The question is which of 15 crystals that contain lead has a volume per atom of 15.6 Å³, within 0.7 Å³. The volume per atom is calculated for one candidate at a time with CHGNet 0.3.0 in the chgnet package.

The candidates and their known mean atomic masses are:

```
candidate             mean atomic mass (u)
Ag2PbO2 (C2/c)                       90.99
TaPbNO2 (P4/mmm)                     86.83
FeCoAgPb (F-43m)                    107.46
LuVPb2O6 (P4/mmm)                    73.63
Pb4TeSe3 (Pm-3m)                    149.16
Sr3PbO (Pm-3m)                       97.21
HfPbO3 (Pbam)                        86.74
PbSe (rock salt)                    143.09
Zn3WPb3Sb2O14 (P321)                 63.87
Mg3WPb3Sb2O14 (P321)                 58.52
Ca3PbO (Pm-3m)                       68.69
HfSnPb2O6 (Pmm2)                     80.76
SnPb2O4 (P4_2/mbc)                   85.30
BaTi2PbO6 (P4/mmm)                   53.63
MgPbTeSe (P3m1)                     109.52
```

Earlier results for crystals that contain lead show that those with a higher mean atomic mass mostly have a larger volume per atom. This guides the choice of the next candidate. First candidate: Ca3PbO, with a volume per atom of 23.4 Å³. Above target. The next choice is BaTi2PbO6, with a lower mean atomic mass of 53.63 u, giving 12.8 Å³. A straight line through the last two results puts the target at a mean atomic mass of about 57.61 u. Of those left, Mg3WPb3Sb2O14 comes nearest (58.52 u). It gives 15.7 Å³. So this is the crystal that fits the target of 15.6 Å³. The search ends after three runs.